At what pressure does FeC5O5 (C2/c) arrive at a density of 2.170 g/cm³, give or take 0.030 g/cm³? The search below answers this with r2SCAN+D3(BJ) calculations in the unnamed code. Runs are available at 0, 1.5, 3 and 6 GPa and at no other settings.

At 0 GPa, the opening run comes out at 1.966 g/cm³. So far the result is too low. Physics offers a guide here: pressure raises the density. Following that hint, the next run uses 3 GPa and yields 2.304 g/cm³. Fitting a straight line to the last two points puts the target near 1.8 GPa. At 1.5 GPa, the nearest setting available, the result is 2.175 g/cm³. This result is close enough to the target of 2.170 g/cm³, and the search stops.